### Searching crystals of three elements for a wanted Debye temperature

Which of these 11 crystals of three elements has a Debye temperature of 566.2 K, within 10.0 K? We calculate the Debye temperature for one candidate at a time, using PBEsol in VASP. Before we start, it helps to look at the mean nearest-neighbour distance of each candidate. These values come from earlier calculations:

```
candidate          mean nearest-neighbour distance (Å)
HfTi4N5 (Immm)                                   2.112
AlFe3Co2 (P4/mmm)                                2.426
ZrSiS (P4/nmm)                                   2.587
Al3AsP2 (I-4m2)                                  2.389
NiCu2Pt (I4/mmm)                                 2.568
Li2HCl (P4/mmm)                                  2.350
SrBrF (P4/nmm)                                   2.730
LuPd2Sn (Heusler)                                2.868
Zn4Te3Se (Pmm2)                                  2.539
NbCu3Se4 (I-42m)                                 2.390
Ga2RhRu (Heusler)                                2.589
```

We can use a trend seen in earlier results for crystals of three elements. Those with a larger mean nearest-neighbour distance mostly have a lower Debye temperature, which tells us where to look.

First we calculate Zn4Te3Se and get a Debye temperature of 233.5 K. We are below the target, which points to a smaller mean nearest-neighbour distance. The next candidate is HfTi4N5, with a mean nearest-neighbour distance of 2.112 Å, and it gives 776.2 K. If we draw a straight line through the last two results, the target falls at a mean nearest-neighbour distance of about 2.277 Å. The closest remaining candidate is Li2HCl (2.350 Å), which gives 574.3 K. This is the one we were after, with the target of 566.2 K met, and the search ends after three runs.